The task is to find which of 10 crystals of space group Pm that contain nitrogen has a Young's modulus of 161 GPa, within 6 GPa. The Young's modulus is calculated for one candidate at a time, with PET-OMAD-S in UPET. Earlier calculations give the formation energy of each candidate. The table lists them.

| candidate | formation energy (eV/atom) |
|---|---|
| Hf2Si3GeN8 | −1.11 |
| Hf6CN3 | −1.45 |
| Al3GaInB3N8 | −0.85 |
| Al3Ga3In2N8 | −0.73 |
| HfTiSi4N8 | −1.23 |
| ScAl6GaN8 | −1.38 |
| AlGaIn6N8 | −0.21 |
| ZrHf3CN3 | −1.65 |
| AlIn3N4 | −0.34 |
| Ga2In2AsN3 | −0.15 |

Earlier results for crystals of space group Pm that contain nitrogen show a trend. Those with a higher formation energy mostly have a lower Young's modulus. This guides the choice. The rule applies only to crystals of space group Pm that contain nitrogen.

Hf6CN3 is calculated first. Its Young's modulus is 275 GPa.

Too high. The next pick is Al3Ga3In2N8, whose formation energy is higher, at −0.73 eV/atom. The result is 220 GPa.

The result is too high. Next comes AlIn3N4, with a higher formation energy of −0.34 eV/atom. Its value is 165 GPa.

It matches the target of 161 GPa. The search stops after three runs.